### Screening sheets that contain tellurium by electron affinity

Out of 8 sheets that contain tellurium, we want one whose electron affinity comes to 3.6 eV, with a tolerance of 0.1 eV. The electron affinity is computed with PBEsol+D3 in GPAW, one candidate after another. Before running these calculations, we relaxed all structures with r2SCAN+D3(BJ). We start from the band gap of each candidate, which earlier calculations provide. The table shows the values.

| candidate | form | band gap (eV) |
|---|---|---|
| GaTe | single layer | 1.49 |
| Sb4Te5Se | 2 layers | 0.34 |
| BiSbTeSe2 | single layer | 0.83 |
| Sn3TeSe8 | 2 layers | 0.24 |
| In2Te5 | single layer | 1.09 |
| In2TeSe | 2 layers | 0.78 |
| GaIn5Te3Se3 | single layer | 1.44 |
| Bi2Sb2Te5Se | 3 layers | 0.29 |

Within sheets that contain tellurium, earlier results link the two properties. Crystals with a larger band gap mostly have a smaller electron affinity, and we pick the next candidate with this in mind.

The first candidate is GaIn5Te3Se3, and its electron affinity comes out as 4.2 eV. The value is above the target, so we go to a larger band gap. GaTe, with 1.49 eV, gives 3.6 eV. With this result, the crystal we were after has been found.